The question is at which biaxial strain in the (0001) plane the in-plane stress of MgNi2Te3 (P6_322) reaches -1.33 GPa, within 0.10 GPa. I answer it with PET-OMat-S calculations in UPET 0.3.1. Only the following settings can be run: -1.6, -0.8, +0.8 and +1.6 %.

The first run, at +1.6 %, gives 1.64 GPa. It is known that more stretching needs more tensile stress. The value I have is too high, so I stepped to -0.8 % on the appropriate side and obtained -0.67 GPa.

From the last two runs, a linear estimate points to about -1.49 %, so I chose -1.6 % as the nearest available setting. It gives -1.32 GPa. That is close enough. The answer is -1.6 %, with -1.32 GPa, found in three runs.